Aim: to find the biaxial strain in the (001) plane at which the volume per atom of HfTiAl4O10 (Amm2) reaches 10.610 Å³, within 0.030 Å³. Method: MACE-MPA-0+D3(BJ) calculations in MACE 0.3.16. The available settings are limited to -2.4, -1.2, 0, +1.2 and +2.4 %, and each run uses one of these.

Run 1, at 0 %, gives 10.671 Å³. At this stage the result is too high, and stretching a crystal usually gives it more volume. Setting −2.4 % is therefore run next. It gives 10.349 Å³. Since the target falls between the values at −2.4 % and 0 %, −1.2 % is chosen next and yields 10.507 Å³. Settings −1.2 % and 0 % are neighbours, and the target of 10.610 Å³ lies between their results. Neither result is acceptable. The closest is that for 0 %, namely 10.671 Å³, and linear interpolation between the two suggests the target would be met at about −0.4 %.

The following table lists the runs in full, in the order in which they were done.

| strain (%) | volume per atom (Å³) |
|---|---|
| 0 | 10.671 |
| −2.4 | 10.349 |
| −1.2 | 10.507 |